For TaNiSi2 (I4/mmm), the pressure is sought at which the Fermi velocity comes to 3.132 ×10⁵ m/s (within 0.004 ×10⁵ m/s). Calculations with PBEsol in CP2K were used for this. Calculations can be carried out at 0, 2.5, 5 and 7.5 GPa only.

A first calculation was made at 7.5 GPa, giving 3.162 ×10⁵ m/s. The first run was made at an extreme of the available settings, and its result was too high. Only settings on one side therefore remain, so 2.5 GPa was tried next. This gave 3.104 ×10⁵ m/s. A linear estimate from the last two runs puts the target at about 4.9 GPa. The closest setting available, 5 GPa, was used and gives 3.133 ×10⁵ m/s. With this, the tolerance is satisfied and the search was stopped.